Among 12 crystals that contain bismuth, a crystal with a minimum direct gap of 1.097 eV, within 0.100 eV, is sought. Candidates are calculated one after the other with WC in GPAW 26.7.0. All calculations were performed on structures previously relaxed with PBE.

The mean atomic mass of each candidate is already known and is listed below.

```
candidate,structure,mean atomic mass (u)
LiBiO2,P6_3/mmc,62.0
Ca4BiAsO,I4mm,65.7
NaZrTiBiO6,Cm,46.7
LaAl2BiO6,P4/mmm,49.8
LaGa2BiO6,P4/mmm,58.3
ScAlBi2O6,R3,58.6
TlBiTe2,R-3m,167.1
Na2Sr6BiSbO12,R-3,49.7
ScSn2BiO6,Imm2,58.7
Bi2TeS2,I4_1md,121.9
K2AgBi,Cmcm,98.8
BiSbTe3,Cc,142.7
```

The selection is guided by a trend seen in earlier results for crystals that contain bismuth: where the mean atomic mass is higher, the minimum direct gap is mostly smaller.

A first calculation was made for NaZrTiBiO6, giving 3.131 eV. That is too high, so the next candidate should have a higher mean atomic mass: Bi2TeS2, with a mean atomic mass of 121.9 u. It gives 1.315 eV. A straight line through the last two results puts the target at a mean atomic mass of about 130.9 u. Of the remaining candidates, BiSbTe3 comes nearest (142.7 u), and it gave 0.426 eV. At this stage the search is considered complete, with no crystal found. The results so far, read together with the search rule, point to a mean atomic mass between 121.9 u and 142.7 u. No untried candidate is located in that range. Of all the results, the one for Bi2TeS2 came closest, at 1.315 eV. The total effort amounted to three runs.